Question: which biaxial strain in the (001) plane gives BN (zinc blende) a volume per atom of 5.76 Å³, to within 0.02 Å³? Runs with VASP at the PBE+D3 level settle it. Runs are available only at -1.5, 0, +1.5 and +3 %.

At +1.5 %, the starting value is 6.05 Å³. With the value too high and given that stretching a crystal usually gives it more volume, the search continues at 0 %: 5.91 Å³. A straight line through the last two runs reaches the target near -1.6 %. The nearest available setting, -1.5 %, gives 5.77 Å³. The target, 5.76 Å³, is met within tolerance, and the search ends.